# Which of the crystals that contain germanium has the wanted density

Which of 15 crystals that contain germanium has a density of 3.815 g/cm³, within 0.300 g/cm³? We calculate the density with AM05 in SIESTA 5.4.2, one candidate at a time.

For every candidate, we already know the mean atomic mass, listed here:

| candidate | structure | mean atomic mass (u) |
|---|---|---|
| SiGePb2O8 | Pm | 53.59 |
| Ti4GeSnO12 | C222 | 31.93 |
| Zr2HfGeO8 | Cm | 46.80 |
| SiGePb2O8 | P-4m2 | 53.59 |
| Tl2GeSnCl6 | Pm | 81.28 |
| Ag4SiGeS6 | P1 | 60.38 |
| Si7Ge | P-43m | 33.65 |
| W4Si5Ge3 | Cm | 91.14 |
| Si7Ge9 | Cm | 53.14 |
| ZrPtGe | half-Heusler | 119.64 |
| Ni4Si3Ge | R3 | 48.96 |
| AuHgGe8 | C222 | 97.86 |
| CoNi3Si2Ge2 | Pm | 54.56 |
| Ge2CO6 | C222 | 28.14 |
| HfSi4Ge4C | R3m | 59.34 |

Among crystals that contain germanium, a higher mean atomic mass mostly goes with a higher density, as earlier results show. The search uses this to choose its candidates.

We begin with AuHgGe8 and obtain 8.280 g/cm³. Too high, so we pick a crystal with a lower mean atomic mass, namely SiGePb2O8 (Pm) at 53.59 u. It yields 7.687 g/cm³. The result lies above the target. We therefore turn to Ge2CO6, whose mean atomic mass of 28.14 u is lower, and obtain 3.549 g/cm³. That matches the target of 3.815 g/cm³, and the search stops after three runs.